Crystals that contain oxygen screened by density

With SevenNet-0 in SevenNet, 13 crystals that contain oxygen are calculated one at a time until a density within 0.10 g/cm³ of 5.04 g/cm³ is found. For each candidate the mean atomic mass is known in advance. The table gives these values.

| candidate | structure | mean atomic mass (u) |
|---|---|---|
| YAlO3 | R-3 | 32.78 |
| TiRuGe2O8 | Imm2 | 35.18 |
| LiCoO2 | R-3m | 24.47 |
| CoO | rock salt | 37.47 |
| Sr2IrSnO6 | P4/mmm | 58.22 |
| KHf2FeO6 | Amm2 | 54.79 |
| AlAgO2 | R-3m | 41.71 |
| Ba3Y2O5F2 | I4/mmm | 58.98 |
| Mg4Cd3O7 | Imm2 | 39.03 |
| NaLaZr2O6 | Fm-3m | 44.03 |
| Ba2ZrTiO6 | P4mm | 50.97 |
| CeGd3O4 | Amm2 | 84.48 |
| SrZnO2 | Pnma | 46.25 |

Among crystals that contain oxygen, earlier calculations indicate that a higher mean atomic mass usually goes with a higher density, and the search is guided accordingly.

First to be calculated is Sr2IrSnO6, with 7.24 g/cm³.

Too high. Moving to a lower mean atomic mass, the search takes LiCoO2, whose mean atomic mass is 24.47 u, and obtains 4.98 g/cm³.

This crystal meets the target of 5.04 g/cm³, which concludes the search after two runs.